Calculations with LDA+SOC in the unnamed code are used to find the strain along [001] under uniaxial stress at which the uniaxial stress of Sn (I4_1/amd) comes to -0.38 GPa, within 0.08 GPa. The available runs cover -1, -0.5, +0.5 and +1 % and nothing in between.

The search opens at +1 %, where the result is 0.81 GPa. It is known that more stretching needs more tensile stress. With the current value too high, the search moves to +0.5 % and obtains 0.39 GPa.

Drawing a straight line through the last two points puts the target near -0.42 %. The closest setting we can use is -0.5 %, and it yields -0.40 GPa. This lies close enough to the target to end the search.